### Setting the volume per atom of IrO2 (rutile) by means of pressure

The target is a volume per atom of 10.14 Å³ for IrO2 (rutile), with a tolerance of 0.01 Å³. The setting varied is the pressure. Each run uses LDA in SIESTA 5.4.2. Calculations are available only at 0, 1.5, 3 and 6 GPa.

At 0 GPa, the first run gives 10.24 Å³. A result that is too high calls for a change of setting. The change is chosen because pressure lowers the volume per atom. 3 GPa is taken next. It yields 10.14 Å³. This is within the tolerance. The search ends here.